Screening crystals of four elements by mean nearest-neighbour distance

Question: which of 11 crystals of four elements has a mean nearest-neighbour distance of 1.92 Å, within 0.03 Å? The mean nearest-neighbour distance is calculated one candidate at a time with SevenNet-l3i5+D3(BJ) in SevenNet. Candidates with their known mean atomic mass:

| candidate | structure | mean atomic mass (u) |
|---|---|---|
| ScGaInN3 | Pm | 45.25 |
| Li2LuBiS4 | C2/m | 65.76 |
| BiSbTeSe2 | R-3m | 123.26 |
| K2CaH2Cl2 | P4/mmm | 27.31 |
| Sc2TiGeO7 | Cmc2_1 | 29.31 |
| Al3Ga2InN6 | P31m | 34.94 |
| La4ZnAs4O | P-43m | 93.67 |
| MgZnHgTe3 | C222_1 | 112.18 |
| BaMgTi2O6 | R3m | 35.34 |
| BaCaTi2O6 | P4/mmm | 36.91 |
| SrCaHf2O6 | Imm2 | 58.07 |

In earlier results for crystals of four elements, mean atomic mass and mean nearest-neighbour distance mostly rise together: a higher mean atomic mass goes with a larger mean nearest-neighbour distance. The next candidate is chosen on that basis.

1. Starting with BaMgTi2O6: 1.97 Å.
2. The result is too high. Moving to a lower mean atomic mass, Sc2TiGeO7 at 29.31 u gives 1.90 Å.

This crystal meets the target within the tolerance. The search stops here.